Finding the pressure that gives Rb2O (antifluorite) a set volume per atom

The pressure is sought at which the volume per atom of Rb2O (antifluorite) comes to 24.344 Å³ (tolerance 0.080 Å³). Method: WC in ABINIT. Runs can be made at 0, 0.5, 1, 1.5 and 2 GPa only.

The first run, at 0 GPa, gives 24.961 Å³.
So far the value is too high, and pressure lowers the volume per atom. This points to 0.5 GPa, giving 24.520 Å³.
Going on in the same direction, the run at 1 GPa gives 24.117 Å³.
Between neighbouring settings 0.5 GPa and 1 GPa the result passes 24.344 Å³ without coming within the tolerance. Best: 0.5 GPa, 24.520 Å³. Interpolated estimate: about 0.72 GPa.

Each run described so far appears below, first to last.

| pressure (GPa) | volume per atom (Å³) |
|---|---|
| 0 | 24.961 |
| 0.5 | 24.520 |
| 1 | 24.117 |